### Matching a set longitudinal speed of sound within crystals of space group P-6 that contain phosphorus

We look among 11 crystals of space group P-6 that contain phosphorus for one whose longitudinal speed of sound is 5.7 km/s, to within 0.1 km/s. Each candidate is calculated separately with PET-OMat-S in UPET.

Known mean nearest-neighbour distances of the candidates, from earlier calculations:

```json
[
  {"candidate": "Ca3Ag3Sb2P", "mean nearest-neighbour distance (Å)": 2.8733},
  {"candidate": "Ca3Ag3As2P", "mean nearest-neighbour distance (Å)": 2.8148},
  {"candidate": "Hf3Ru3BiAsP", "mean nearest-neighbour distance (Å)": 2.5749},
  {"candidate": "Ca3Ag3AsP2", "mean nearest-neighbour distance (Å)": 2.7926},
  {"candidate": "Ca3Ag3SbP2", "mean nearest-neighbour distance (Å)": 2.8296},
  {"candidate": "Ca3Ag3BiP2", "mean nearest-neighbour distance (Å)": 2.8493},
  {"candidate": "Mn3Co3AsP2", "mean nearest-neighbour distance (Å)": 2.3031},
  {"candidate": "Hf3Ru3BiP2", "mean nearest-neighbour distance (Å)": 2.5868},
  {"candidate": "Mn3Ru3AsP2", "mean nearest-neighbour distance (Å)": 2.4317},
  {"candidate": "Mg5Co9P7", "mean nearest-neighbour distance (Å)": 2.2965},
  {"candidate": "Mn3Pd3AsP2", "mean nearest-neighbour distance (Å)": 2.4426}
]
```

Earlier results for crystals of space group P-6 that contain phosphorus show that those with a larger mean nearest-neighbour distance mostly have a lower longitudinal speed of sound. That guides the choice here.

The first run, for Ca3Ag3BiP2, gives 4.0 km/s. Below target. Next is Mn3Ru3AsP2, with a smaller mean nearest-neighbour distance of 2.4317 Å. Result: 5.8 km/s. This crystal meets the condition, and the search ends here.